This page records a search among 11 crystals that contain arsenic for a density of 3.760 g/cm³ (tolerance 0.070 g/cm³). Each candidate was calculated individually with PBE+D3(BJ) as implemented in CP2K 2026.2. For every candidate, the mean atomic mass is known beforehand and given below.

```
candidate           mean atomic mass (u)
AlGa2As3 (C222)                    65.20
Mg3SbAs (C2/m)                     53.92
Al3BSbAs3 (Ima2)                   54.79
AlIn2SbAs2 (P3m1)                  88.04
Ga2SbAs (P-4m2)                    84.03
ZnSnAs2 (I-42d)                    83.48
CuAgAs2S2 (Pmn2_1)                 64.23
In5SbAs3P (Cm)                     95.16
Al5SbAs3P (Cm)                     51.24
InBSbAs (R3m)                      80.58
AlGa2As3 (P6_3mc)                  65.20
```

Within crystals that contain arsenic, the mean atomic mass and the density have mostly risen together in earlier results, those with a higher mean atomic mass having a higher density. The next candidate is chosen accordingly.

The search begins with AlGa2As3 (P6_3mc), which gives 4.703 g/cm³.

The next candidate is Al5SbAs3P, selected for its lower mean atomic mass of 51.24 u, since the previous value was too high. Its result is 3.625 g/cm³.

Linear estimate from the last two results: a mean atomic mass of about 52.99 u. The closest remaining candidate is Mg3SbAs, at 53.92 u. It gives 3.795 g/cm³.

The result falls within the tolerance, so this crystal is the one that was looked for, and the search ends after three runs.